### Which of the crystals that contain zirconium has the wanted formation energy

Question: which of 11 crystals that contain zirconium has a formation energy of −0.93 eV/atom, within 0.10 eV/atom? We calculate the formation energy one candidate at a time, using LDA in VASP. For each candidate, the volume per atom is known from earlier calculations. The table lists these values.

```
candidate           volume per atom (Å³)
Zr3Ga3In2 (P-6m2)                 19.701
Ba2ZrTiO6 (Amm2)                  13.571
Zr6NiTe2 (P-62m)                  20.191
ZrGe2SnO6 (P4/mmm)                13.005
Ce2ZrO6 (P-3m1)                   12.103
ZrHfGe2O6 (P4/mmm)                13.244
ZrGeO4 (P2_1)                     10.349
ZrHfMoN3 (P3m1)                   10.773
Zr2Se3S (P3m1)                    22.946
BaZr2PbO6 (Amm2)                  14.288
Zr6HfTaSi8 (Pm)                   16.635
```

Among crystals that contain zirconium, a larger volume per atom mostly goes with a higher formation energy. This comes from earlier results. It helps us pick the next candidate. Candidate 1 is Zr3Ga3In2. It gives −0.33 eV/atom. This is too high. So we pick a crystal with a smaller volume per atom: Zr6HfTaSi8, at 16.635 Å³. It gives −0.94 eV/atom. This crystal matches the target within the tolerance. The search is done.